**Screening crystals that contain arsenic by minimum direct gap**

Target: a minimum direct gap of 0.77 eV, within 0.10 eV. Candidates: 11 crystals that contain arsenic. Each is calculated in turn with r2SCAN, using VASP. Earlier calculations give the mean nearest-neighbour distance of each candidate:

```
candidate            mean nearest-neighbour distance (Å)
Al2InAsP2 (Cm)                                    2.4080
BiAsO4 (I4_1/a)                                   1.8271
Al5As4P (Cm)                                      2.4237
Tl2SnAs2S6 (P-3)                                  2.4595
LiAsCl6 (R-3)                                     2.3124
Al3As2P (P3m1)                                    2.4118
AlIn6As5P2 (Cm)                                   2.5470
Al2Ga2InAs5 (R3m)                                 2.4692
SrCa3Zn2As4 (Amm2)                                2.5588
Ga2InAs3 (P6_3mc)                                 2.4864
Al3GaIn2Sb3As3 (Cm)                               2.5651
```

Guide: among crystals that contain arsenic, earlier results link a larger mean nearest-neighbour distance with a smaller minimum direct gap in most cases.

Starting with BiAsO4, the calculation gives 3.62 eV. To lower the result, the next crystal has a larger mean nearest-neighbour distance: Al2InAsP2, 2.4080 Å, giving 2.01 eV. Since the value is too high, the next candidate has a larger mean nearest-neighbour distance: Al3GaIn2Sb3As3, with 2.5651 Å. Result: 0.23 eV. Drawing a straight line through the last two results gives a mean nearest-neighbour distance of about 2.5174 Å. The closest remaining crystal is AlIn6As5P2, at 2.5470 Å, with 0.62 eV. The result is below the target. A smaller mean nearest-neighbour distance is needed, so Al2Ga2InAs5 (2.4692 Å) comes next and gives 0.72 eV. That is the crystal we were looking for, found after five runs.